**Matching a prescribed shortest interatomic distance within a set of crystals that contain nitrogen**

One at a time, 12 crystals that contain nitrogen are calculated with PBE in the unnamed code until one gives a shortest interatomic distance of 1.90 Å within 0.01 Å. Known values of mean atomic mass for all candidates are given in the following table.

```
candidate	structure	mean atomic mass (u)
GaN	Pnma	42
VN	rock salt	32
GaN	wurtzite	42
GaN	zinc blende	42
AlN	P4_2/mnm	20
LaN	zinc blende	76
AlN	rock salt	20
BN	zinc blende	12
AlN	wurtzite	20
Si3N4	P6_3/m	20
GaN	P6_422	42
LaNbN3	R3c	55
```

Among crystals that contain nitrogen, a higher mean atomic mass has mostly gone with a larger shortest interatomic distance in earlier results. The choice of candidates follows this trend.

For LaNbN3, the first candidate, the calculated shortest interatomic distance is 2.01 Å. Since the value is too high, GaN (Pnma) is tried next, having a lower mean atomic mass of 42 u. It yields 1.90 Å. This crystal is the one sought, and the search ends after two runs.